The search covers 9 crystals that contain sodium for a minimum direct gap of 2.3 eV ± 0.1 eV. Each candidate is calculated separately with PBEsol+SOC in GPAW 26.7.0. The calculations used structures previously relaxed with r2SCAN. Mean atomic mass is already known for each candidate:

```
candidate	structure	mean atomic mass (u)
NaAlS2	I-42d	29
NaNbO3	cubic perovskite	33
NaLi3H4	Pmmm	6
NaAuH2S2	Pm	48
Na2TeBr6	Fm-3m	73
NaScS2	R-3m	33
NaGaO2	P6_3/mmc	31
NaMgAs	P4/nmm	41
Cs3NaH4	Pmmm	53
```

Earlier results for crystals that contain sodium mostly pair a higher mean atomic mass with a smaller minimum direct gap. The next candidate is chosen on that basis. Candidate one, Cs3NaH4, yields 1.5 eV. The value is too low. NaNbO3, whose mean atomic mass is lower at 33 u, gives 2.3 eV. With this result inside the tolerance, this crystal is the answer. The search ends.